### Matching a given mean nearest-neighbour distance among crystals of space group P4/mmm

The aim is to find which of 14 crystals of space group P4/mmm has a mean nearest-neighbour distance of 2.21 Å, within 0.04 Å. The mean nearest-neighbour distance is calculated for one candidate at a time with PBEsol in Quantum ESPRESSO 7.5. Known values of the mean atomic mass for all candidates are given in the table.

```
candidate  mean atomic mass (u)
Rb2MgZnF6                  37.5
Ti5Al4Cu                   41.1
CaPb                      123.6
HfNbC2                     73.9
Mn3NiP                     50.9
Ba2TaFeO6                  60.7
K2TiWO6                    40.6
Fe2CoPt5                  143.3
HfCo2Ge                    92.2
Mn6AlAuC2                  57.8
NiCu                       61.1
Mg3BN3                     18.0
MgNiH2                     21.3
LiInS                      51.3
```

Earlier results for crystals of space group P4/mmm show that a higher mean atomic mass mostly goes with a larger mean nearest-neighbour distance. This tendency guided the choice of candidates. The search begins with NiCu, which gives 2.46 Å. To lower the result, a candidate with a lower mean atomic mass is selected: K2TiWO6 (40.6 u), giving 2.08 Å. The straight line through the two latest results indicates a mean atomic mass of about 47.6 u. Among those left, Mn3NiP, at 50.9 u, is nearest. It yields 2.24 Å. As the result lies within the tolerance, the search ended with this crystal.